This section determines, by LDA calculations in GPAW, the pressure that brings the minimum direct gap of NaF (rock salt) to 6.646 eV with a tolerance of 0.040 eV. The set of permitted settings is limited to 0, 3, 6 and 9 GPa, and any run must use one of these.

The first run, at 9 GPa, gives 7.112 eV. Next is 3 GPa, which gives 6.670 eV. It was chosen because the first run, at an extreme of the range, gave a value above the target, so only one side of the range was left to search. With this the target of 6.646 eV is met to within tolerance, and no further runs are needed.